## Search over share of As replaced by P for a target lattice parameter a of As (R-3m)

Which share of As replaced by P gives As (R-3m) a lattice parameter a of 3.69 Å within 0.02 Å? Calculations with LDA in CP2K answer this. No settings other than 0, 25, 50, 75 and 100 % can be run.

At 75 %, the first calculation yields 3.53 Å. With the value too low and only one point so far, the next calculation is placed at 50 %, which yields 3.62 Å. By a linear estimate, the target lies at about 31 %. The next run uses 25 %, the nearest available, and gives 3.69 Å. This meets the target within the tolerance, which ends the search.